### Search for a specified defect formation energy among potassium vacancies

Among 13 potassium vacancies, a crystal with a defect formation energy of 1.92 eV within 0.20 eV is sought. The defect formation energy is obtained for one candidate after another from r2SCAN calculations in the unnamed plane-wave code.

Values of the outward shift of the neighbours from earlier calculations are available for all candidates and are tabulated below.

```
candidate  crystal structure                                      defect  mean outward shift of neighbours (Å)
K2SiF6                 Fm-3m                 K vacancy, cell of 35 atoms                                 0.074
K2BaSi4                 Ima2  K vacancy (10-fold site), cell of 27 atoms                                -0.054
K2Ga3                 I4/mmm  K vacancy (16-fold site), cell of 29 atoms                                -0.096
KCrO2                   C2/m                 K vacancy, cell of 31 atoms                                 0.037
KFeSe2                  C2/c                 K vacancy, cell of 31 atoms                                 0.055
KPd2O3                  R-3m                 K vacancy, cell of 23 atoms                                 0.053
KMgF3       cubic perovskite                 K vacancy, cell of 39 atoms                                 0.071
K2RuMoO6              P4/mmm                 K vacancy, cell of 29 atoms                                 0.001
KHg2                    Imma                 K vacancy, cell of 23 atoms                                -0.044
KLaZnH6                 P3m1                 K vacancy, cell of 53 atoms                                 0.001
KNbO3                   P4mm                 K vacancy, cell of 29 atoms                                 0.029
K2WO4                   C2/m   K vacancy (site 2 of 2), cell of 27 atoms                                 0.085
KNi2Se2               I4/mmm                 K vacancy, cell of 24 atoms                                -0.018
```

Within potassium vacancies, earlier results show a higher defect formation energy for most of those with a larger outward shift of the neighbours. This serves as a guide in choosing among the candidates.

For the K vacancy in KNbO3, the first candidate, the calculated defect formation energy is 5.03 eV.

To lower the result, the next crystal has a smaller outward shift of the neighbours: the K vacancy in KHg2, at -0.044 Å. Its calculation gives 1.29 eV.

From a straight line through the previous two results, the target should lie at an outward shift of the neighbours of about -0.032 Å. The nearest remaining crystal, the K vacancy in KNi2Se2 at -0.018 Å, gives 1.89 eV.

This is the crystal that was sought, and the search ends.